This section finds the pressure that gives Hf2SnO6 (P-3m1) a minimum direct gap of 3.17 eV, within 0.01 eV. All runs used PBEsol as implemented in CP2K. Only 0, 2.5, 5, 7.5 and 10 GPa are available as settings for the runs.

We started at 0 GPa. This gives 3.10 eV. Since the first run used an extreme setting and came out too low, the search could only continue in one direction. 2.5 GPa was next and gave 3.14 eV. From a straight line through the last two results, the target lies at about 4.4 GPa. At 5 GPa, the closest setting, the value is 3.17 eV. This meets the target within the tolerance. The search required three runs.